# Finding the wanted electron affinity among films with (11-20) faces

Among 14 films with (11-20) faces, I look for one with an electron affinity of 3.88 eV, within 0.09 eV, calculating one candidate at a time with LDA in VASP 6.6.1. The structures come from an earlier relaxation with PBEsol, not with the method used here.

The band gap of each candidate is known from earlier calculations and appears in the table below.

| candidate | crystal structure | film | band gap (eV) |
|---|---|---|---|
| InBP2(11-20) | R3m | 5.4 Å | 0.177 |
| ScGaN2(11-20) | P3m1 | 8.4 Å | 1.822 |
| Zn2SeS(11-20) | P3m1 | 7.8 Å | 2.328 |
| AlSb(11-20) | – | 11 Å, Sb at the surface | 1.070 |
| GaInN2(11-20) | – | 8 Å, In at the surface | 0.716 |
| Ge(11-20) | P6_3/mmc | 10.0 Å, H-capped | 1.018 |
| In2TeC(11-20) | R3m | 5.9 Å | 0.268 |
| MgZnSe2(11-20) | P3m1 | 6.1 Å | 2.380 |
| NaBiS2(11-20) | R-3m | 6.0 Å | 0.447 |
| ZnGeN2(11-20) | R3m | 6.4 Å | 0.783 |
| Sc2InCu3O6(11-20) | – | 10 Å, In at the surface | 0.993 |
| Ge3TeSeS(11-20) | P3m1 | 9.9 Å | 0.544 |
| Al3AsP2(11-20) | P3m1 | 9.8 Å | 0.820 |
| Y2SO2(11-20) | P-3m1 | 5.6 Å | 1.966 |

Among films with (11-20) faces, a larger band gap mostly goes with a smaller electron affinity, according to earlier results. That guides which candidate I try.

I start with In2TeC(11-20), which gives 4.59 eV. The value is too high. Next is Sc2InCu3O6(11-20), with a larger band gap of 0.993 eV, and it gives 3.92 eV. It falls within the tolerance, so this crystal is the one, found after two runs.